Adjusting biaxial strain in the (0001) plane to reach a chosen mean nearest-neighbour distance in Sn3Se5S (P3m1)

The question is at which biaxial strain in the (0001) plane the mean nearest-neighbour distance of Sn3Se5S (P3m1) comes to 2.697 Å, within 0.002 Å. The runs use SevenNet-0+D3(BJ) in SevenNet. The choice of setting is limited to -2, -1, 0, +1 and +2 %.

Start at −2 %. The run gives 2.688 Å. The value is too low. We know that stretching a crystal usually moves its atoms apart. So we move to −1 %. The result is 2.697 Å. The target 2.697 Å is met within the tolerance. The search ends here.